Among 13 crystals of four elements, the task is to find one with a formation energy of -1.3508 eV/atom, within 0.0500 eV/atom. Candidates were run with PBEsol in VASP, one by one.

The table lists the mean nearest-neighbour distance of the candidates, as obtained in earlier calculations.

| candidate | mean nearest-neighbour distance (Å) |
|---|---|
| AlInSbP (Cm) | 2.525 |
| Cd4TeSe2S (Pmmm) | 2.765 |
| FeCo2Ni2Pd3 (Pm) | 2.514 |
| W3MoSi7Ge (Pmm2) | 2.593 |
| AlGa3Sb2As2 (Pm) | 2.498 |
| MnFeSb2O6 (R3) | 1.970 |
| Ta2NbW2C5 (C2/m) | 2.177 |
| AgAuPd2Sn2 (P3m1) | 2.783 |
| BaSr2Ti3O9 (P4/mmm) | 2.114 |
| NaLiP2Se4 (Cm) | 2.366 |
| Sc2ZnGeN4 (P-6m2) | 2.034 |
| Zn2NiAuGe2 (R3m) | 2.419 |
| CaMgPt6O8 (Pm-3) | 2.091 |

Earlier results for crystals of four elements show that those with a larger mean nearest-neighbour distance mostly have a higher formation energy. This guides the choice of the next candidate. The search begins with CaMgPt6O8, which gives -1.0274 eV/atom. Too high, so we looked for a smaller mean nearest-neighbour distance. The choice is MnFeSb2O6, whose mean nearest-neighbour distance is 1.970 Å, and the result is -1.3641 eV/atom. That settles it. This crystal is the one looked for, after two runs in total.